The task here is to find the biaxial strain in the (0001) plane at which the density of CdCoO2 (R-3m) comes to 7.633 g/cm³, within 0.010 g/cm³. We answer it by calculation with PBEsol in GPAW. Only a discrete set of settings can be examined here, namely 0, +1.2, +2.4 and +3.6 %.

Starting at 0 %, we find 7.726 g/cm³. The value so far is too high. Since stretching a crystal usually lowers its density, the next setting lies on the side that corrects this, and it is +1.2 %. It gives 7.658 g/cm³. Continuing in the same direction to +2.4 %, since the last step fell short, we find 7.603 g/cm³. Between the results for +1.2 % and +2.4 %, which are neighbours among the available settings, lies the target of 7.633 g/cm³. Neither result falls within the tolerance, so no setting satisfies the search. The nearer is +1.2 %, giving 7.658 g/cm³, and a straight line between the two results would reach the target at about +1.7 %.

Taken together, the runs just described form the sequence shown in the table below.

| strain (%) | density (g/cm³) |
|---|---|
| 0 | 7.726 |
| 1.2 | 7.658 |
| 2.4 | 7.603 |